This entry seeks a crystal with an ionisation energy of 8.7 eV, within 0.2 eV, among 9 films that contain tin. Each candidate is calculated in turn with HSE06, using VASP. Before these calculations, the structures were relaxed with PBEsol. For each candidate, the band gap has already been calculated. The values are as follows.

```
candidate          crystal structure                    film  band gap (eV)
Sn5S2O8(100)                       –  12 Å, S at the surface           0.66
Si2GeSn(11-20)                   R3m         6.1 Å, H-capped           2.14
SnPb2Te2Se(10-10)              P-3m1                  15.4 Å           0.76
GeSnO4(001)                   P2_1/c                  10.2 Å           2.58
Sn3Se2S(10-10)                 P-3m1                  10.8 Å           0.53
GeSn4Te5(11-20)                 R-3m                   8.8 Å           0.72
SnO2(100)                     rutile                   7.2 Å           3.03
SnC(10-10)                  wurtzite        15.4 Å, H-capped           2.46
Si3SnC4(11-20)                  P3m1                   6.4 Å           1.66
```

In earlier results for films that contain tin, those with a larger band gap have mostly shown a higher ionisation energy. The search makes use of this.

GeSn4Te5(11-20) is taken first. Its ionisation energy is 4.6 eV. The result falls short of the target. The next candidate is therefore SnO2(100), whose band gap is larger at 3.03 eV, and it yields 9.1 eV. The straight line through the two most recent results meets the target at a band gap of about 2.82 eV. Nearest of the rest is GeSnO4(001), at 2.58 eV, with a result of 8.6 eV. The result falls within the tolerance of the target, so this is the crystal being sought.